Screening crystals of space group I-42m that contain sulfur by band gap

Which of 11 crystals of space group I-42m that contain sulfur has a band gap of 2.993 eV, within 0.070 eV? We calculate the band gap for one candidate at a time with PBEsol in Quantum ESPRESSO.

We already know the formation energies from earlier calculations. They are:

| candidate | formation energy (eV/atom) |
|---|---|
| Ag3AsS4 | -0.076 |
| Cu2HgSiS4 | -0.442 |
| Na2CdSnS4 | -0.769 |
| TiCu4S4 | -0.653 |
| Zn2AlCuS4 | -0.831 |
| HfZnAu2S4 | -0.585 |
| Na2SrSiS4 | -1.306 |
| SrCaPb2S6 | -0.856 |
| Cu2HgGeS4 | -0.337 |
| Cu2HgSnS4 | -0.337 |
| Au3AsS4 | 0.103 |

In crystals of space group I-42m that contain sulfur, a higher formation energy tends to come with a smaller band gap. Earlier results show this, and it steers the next pick.

1. Starting with Na2CdSnS4, we obtain 1.857 eV.
2. The value is too low. Next comes Na2SrSiS4, whose formation energy is lower, at -1.306 eV/atom. It gives 2.988 eV.

Na2SrSiS4 gives 2.988 eV and so meets the target. That took two runs.